Volume per atom of ZnGeN2 (R-3m) as a function of biaxial strain in the (0001) plane

At which biaxial strain in the (0001) plane does the volume per atom of ZnGeN2 (R-3m) reach 9.55 Å³, within 0.02 Å³? Calculations with PBE+U in VASP 6.6.1 answer this. The runs are limited to -1, -0.5, 0, +0.5 and +1 %.

First run: at 0 %, the value is 9.68 Å³. The current value is too high. The next setting follows from physics, because stretching a crystal usually gives it more volume. We choose -0.5 %. It yields 9.60 Å³.

A linear estimate from the last two runs points to about -0.81 %. We run at -1 %, the closest setting available. The result is 9.52 Å³. Between -1 % and -0.5 % the result passes the target of 9.55 Å³. Still, neither setting comes within the tolerance. We report -1 %, with 9.52 Å³, as the closest. The target would be reached at about -0.81 % on a straight line between them.